Objective: a mean nearest-neighbour distance of 1.848 Å ± 0.001 Å for Ta2NbAsO10 (Pm), reached by adjusting the pressure. Method: PBE, run in the unnamed plane-wave code. Calculations are restricted to the settings 0, 5, 10, 15 and 20 GPa.

At 0 GPa, the first calculation yields 1.851 Å. Status: the value is too high. It is known that pressure usually brings the atoms closer together. Setting 5 GPa lies on the side this indicates, and its result is 1.848 Å. This is within tolerance of the target, and the search ends.